**Finding the crystal among crystals of the CsCl type with the wanted elastic constant C12**

The task is to pick out, from 14 crystals of the CsCl type, one with an elastic constant C12 of 83 GPa within 6 GPa. The candidates are calculated singly with r2SCAN in VASP 6.6.1. Earlier calculations already give the volume per atom of each candidate, listed below.

| candidate | volume per atom (Å³) |
|---|---|
| TiAu | 17.301 |
| RbAu | 34.437 |
| CuPd | 13.281 |
| MgRh | 14.727 |
| CsAu | 39.225 |
| LuRu | 18.310 |
| ThAs | 24.331 |
| KI | 39.550 |
| MgTi | 18.720 |
| YMg | 27.692 |
| RuGe | 13.690 |
| RuSi | 12.403 |
| GaNi | 11.907 |
| NiSn | 15.853 |

We lean on earlier results for crystals of the CsCl type, in which a larger volume per atom mostly goes together with a lower elastic constant C12. Our first calculation, for RbAu, gives 11 GPa. That is too low, so we moved to a crystal with a smaller volume per atom: ThAs, at 24.331 Å³. It gives 70 GPa. The result is below the target, so the next pick has a smaller volume per atom. That is LuRu, with 18.310 Å³, and it gives 86 GPa. This is the one we were looking for, found after three runs.